### Which of the crystals of space group P4/m that contain iodine reaches the wanted formation energy

We search 10 crystals of space group P4/m that contain iodine for a formation energy of −0.683 eV/atom within 0.030 eV/atom, running PBE in VASP for one candidate after another. Previous calculations provide the volume per atom of every candidate, as listed below.

```
candidate  volume per atom (Å³)
Tl2SnPbI6                  46.7
Cs2SnPbI6                  49.9
Na2CuSbI6                  37.7
LiAu2SbI6                  38.5
Li2SnPbI6                  44.8
Na2SnPbI6                  45.8
Ag2SnPbI6                  43.8
LiAg2SbI6                  38.5
Cs2GePbI6                  47.2
KNa2SbI6                   47.4
```

In earlier results for crystals of space group P4/m that contain iodine, the formation energy is mostly lower where the volume per atom is larger. The search relies on this within these crystals. For LiAg2SbI6, the first candidate, the calculated formation energy is −0.325 eV/atom. Since the value is too high, we choose Ag2SnPbI6, whose volume per atom is larger at 43.8 Å³. The result is −0.251 eV/atom. For Ag2SnPbI6, the result moved the wrong way. The volume per atom is evidently not the only factor. Since the value is too high, we choose Cs2SnPbI6, whose volume per atom is larger at 49.9 Å³. The result is −1.110 eV/atom. Joining the last two results by a straight line gives a volume per atom of about 46.9 Å³. Tl2SnPbI6, with 46.7 Å³, is nearest among those left and yields −0.681 eV/atom. With this result, the sought crystal is found and the search is complete.